The target was a density of 4.9 g/cm³, within 0.1 g/cm³. The candidates were 11 crystals of space group Cm. I calculated one at a time, with PBEsol in VASP.

The mean atomic mass is already known for every candidate. Here it is:

| candidate | mean atomic mass (u) |
|---|---|
| Ga3In2SbAs4 | 86 |
| Al6GaInAs2P6 | 43 |
| MgSiGeSnN4 | 37 |
| Si3GeC4 | 26 |
| GaIn2As3 | 87 |
| AlIn6As5N2 | 80 |
| B6AsN5 | 17 |
| Ga3SbPN | 63 |
| Al2Ga3InP6 | 47 |
| Al4Ga4AsN7 | 35 |
| Mn5SeS4 | 48 |

The choice follows a trend seen for crystals of space group Cm: where the mean atomic mass is higher, the density is mostly higher too.

First up was B6AsN5. The result was 4.1 g/cm³. The result was below the target. So I went to a higher mean atomic mass and chose MgSiGeSnN4 (37 u). That gave 4.9 g/cm³. That matches 4.9 g/cm³ within the tolerance. This is the one. It took two runs.